# Searching crystals that contain arsenic for a crystal with the minimum direct gap I need

The search covers 9 crystals that contain arsenic, looking for a minimum direct gap of 1.9 eV within 0.1 eV, and each candidate is calculated individually with MS2 in GPAW. The geometries used here come from an earlier relaxation with LDA. The mean atomic mass is already known for every candidate and is listed below.

| candidate | structure | mean atomic mass (u) |
|---|---|---|
| GaInSbAs | P3m1 | 95.3 |
| AlAs | wurtzite | 51.0 |
| AlGaSbAs | P3m1 | 73.3 |
| Al3AsP2 | I-4m2 | 36.3 |
| Ga3AsP2 | I-4m2 | 57.7 |
| In3AsP2 | I-4m2 | 80.2 |
| Ga2InAs3 | Imm2 | 79.8 |
| Ga3AsP2 | P3m1 | 57.7 |
| GaInAsP | P3m1 | 72.6 |

For crystals that contain arsenic, earlier results show that the minimum direct gap is mostly smaller where the mean atomic mass is higher, so the search follows that trend.

1. The first candidate is Ga2InAs3, and its minimum direct gap comes out at 0.6 eV.
2. The result is too low, so a crystal whose mean atomic mass is lower comes next. That is AlAs (51.0 u), which gives 2.4 eV.
3. Being too high, this calls for a candidate with a mean atomic mass that is higher. Ga3AsP2 (I-4m2), at 57.7 u, gives 1.8 eV.

This crystal fits the requirement, so no further candidates need to be checked.